This page records a search among 17 crystals that contain gallium for a minimum direct gap of 1.6 eV (tolerance 0.1 eV). Each candidate was calculated individually with rev-vdW-DF2 as implemented in Quantum ESPRESSO.

The table below lists the mean atomic mass of each candidate, which is already known.

```
candidate	structure	mean atomic mass (u)
Ga2SeS	P-3m1	62.62
Al2Ga2Se3S	P3m1	57.80
GaBN2	P-62m	27.14
Ga2SeS	P-6m2	62.62
KGaBr2Cl2	C2/m	56.59
GaInSe2	P-6m2	85.62
GaN	Fmm2	41.87
AlGaB2N4	P-6m2	21.79
GaGe2BiS5	P3m1	64.92
GaI	C2/m	98.31
Ga3SbTe4Se2	Pm	99.93
AlGaB2N4	P3m1	21.79
Ga2InSe3	Cm	81.86
AlGa2N3	Cmcm	34.74
GaBN2	Aem2	27.14
GaB2N3	Cmcm	22.23
Ga8Se5S3	P3m1	65.55
```

For crystals that contain gallium, earlier results indicate that the minimum direct gap is mostly smaller where the mean atomic mass is higher. The choice of candidates follows this tendency.

For Ga3SbTe4Se2, the first candidate, the calculated minimum direct gap is 0.5 eV. The value lies below the target. GaGe2BiS5, whose mean atomic mass is lower at 64.92 u, is therefore calculated next and gives 0.6 eV. As the result falls short of the target, the search moves to a lower mean atomic mass. The next candidate, AlGa2N3 (34.74 u), yields 1.8 eV. Linear estimate from the last two results: a mean atomic mass of about 39.77 u. The closest remaining candidate is GaN, at 41.87 u. It gives 1.6 eV. The result falls within the tolerance, so this crystal is the one that was looked for, and the search ends after four runs.